We search among 16 crystals that contain oxygen for one with a minimum direct gap of 3.400 eV within 0.200 eV, computing one candidate at a time with r2SCAN+D3(BJ) in VASP. Before these calculations, we relax the crystal structures with PBE. Each candidate comes with a known mean atomic mass, as listed here:

```
candidate,structure,mean atomic mass (u)
In2O3,R-3c,56
Li2CO3,C2/c,12
SnO2,rutile,50
GaCuO2,P6_3/mmc,41
SiO2,rutile,20
RbNa3O2,P6/mmm,31
SiO2,I-4,20
ZnCd3O4,P-43m,58
Ca2I2O,Cmmm,70
MgO,P6_3/mmc,20
SiO2,P4_12_12,20
SnO2,I4_1/amd,50
MgGeO3,C2/c,29
SiO2,I4_1/amd,20
MgSiO3,C2/m,20
ZnO,rock salt,41
```

Among crystals that contain oxygen, a higher mean atomic mass has mostly gone together with a smaller minimum direct gap in earlier results, and the search makes use of this.

The first candidate is ZnO, and its minimum direct gap comes out as 2.629 eV.

Too low. Next comes RbNa3O2, with a lower mean atomic mass of 31 u. We obtain 0.279 eV.

Against the rule of thumb, RbNa3O2 takes us further from the target, so the mean atomic mass alone does not decide. The search goes on. Since the result is too low, we go to a lower mean atomic mass: Li2CO3, at 12 u, gives 5.887 eV.

Too high. Next comes MgGeO3, with a higher mean atomic mass of 29 u. We obtain 3.295 eV.

The result lies within the tolerance. We take this crystal as the answer and end the search.